Selection among crystals of space group Pm-3m that contain nitrogen by elastic constant C12

Objective: identify which of 12 crystals of space group Pm-3m that contain nitrogen has an elastic constant C12 of 496.6 GPa, within 7.0 GPa. The elastic constant C12 is calculated with SevenNet-l3i5 in SevenNet, one candidate at a time.

Known mean nearest-neighbour distances of the candidates, from earlier calculations, are as follows.

| candidate | mean nearest-neighbour distance (Å) |
|---|---|
| Ca3SbN | 2.6392 |
| Ca3AsN | 2.5814 |
| Mg4N | 2.3608 |
| Hf3InN4 | 2.2931 |
| VNi3N | 2.0182 |
| Fe4N | 2.0026 |
| VMn3N | 2.0058 |
| ZrHf3N4 | 2.2774 |
| VCo3N | 2.0081 |
| Y4PN3 | 2.5699 |
| Hf3CrN4 | 2.2348 |
| Co4N | 2.0174 |

Guide for crystals of space group Pm-3m that contain nitrogen: a larger mean nearest-neighbour distance mostly means a lower elastic constant C12, according to earlier results.

Ca3SbN is calculated first. Its elastic constant C12 is 29.0 GPa.

The result is below the target, so the next candidate has a smaller mean nearest-neighbour distance: VMn3N, at 2.0058 Å. It gives 21.3 GPa.

The rule of thumb fails for VMn3N, whose result moved away from the target. The mean nearest-neighbour distance is not the sole influence. Further candidates follow. To raise the value, a crystal with a smaller mean nearest-neighbour distance is taken: Fe4N, at 2.0026 Å. Its result is 498.9 GPa.

This crystal is the one sought. The search is complete.